Calculations with CHGNet 0.3.0 in the chgnet package determine at which strain along [001] under uniaxial stress the density of Sr2TiCoO6 (P4/mmm) reaches 5.24 g/cm³, to within 0.01 g/cm³. Calculations are available only at 0, +1.5, +3 and +4.5 %.

A first calculation at 0 % returns 5.30 g/cm³. The value so far is too high. Since stretching a crystal usually lowers its density, the next run uses +1.5 %, which gives 5.28 g/cm³.

A straight line through the last two runs reaches the target at about +4.5 %. The nearest available setting, +4.5 %, gives 5.19 g/cm³. By a linear estimate the target lies at about +2.8 %. The run at +3 %, the nearest setting, gives 5.24 g/cm³. The value falls within the tolerance, and no further runs are needed.